Finding the right Fermi velocity among crystals of space group F-43m

Among 11 crystals of space group F-43m, is there one whose Fermi velocity comes to 8.502 ×10⁵ m/s, within 0.400 ×10⁵ m/s? The Fermi velocity of each candidate is worked out in turn, using PBEsol in Quantum ESPRESSO. Previous calculations supply the volume per atom of all the candidates, gathered in the table below.

\begin{tabular}{lr}
\hline
candidate & volume per atom (Å³) \\
\hline
MnNiAgGe & 13.9 \\
Ni2CuSn & 12.9 \\
LiAlAgAu & 15.5 \\
Cu2AgSn & 15.4 \\
InCdPtPb & 21.4 \\
Li2GaPd & 13.6 \\
Li2AuSn & 16.7 \\
Mn2CoSi & 10.7 \\
AlCu2Mo & 13.2 \\
NiCuAgSn & 14.8 \\
ZrHfAlPd & 17.8 \\
\hline
\end{tabular}

Among crystals of space group F-43m, a larger volume per atom has usually gone hand in hand with a higher Fermi velocity. That pattern steers the search.

Beginning with AlCu2Mo, we obtain a Fermi velocity of 2.373 ×10⁵ m/s. To bring the value up, the next choice has a larger volume per atom: Li2AuSn, at 16.7 Å³, giving 10.629 ×10⁵ m/s. A linear estimate from the two latest results places the target at about 15.8 Å³ in volume per atom. LiAlAgAu, at 15.5 Å³, is the closest remaining candidate, giving 12.150 ×10⁵ m/s. The result for LiAlAgAu moved away from the target, against the rule of thumb, so the volume per atom is not all that counts. The search goes on. To bring the value down, the next choice has a smaller volume per atom: Li2GaPd, at 13.6 Å³, giving 8.609 ×10⁵ m/s. With that result, the search has found its crystal, after four runs.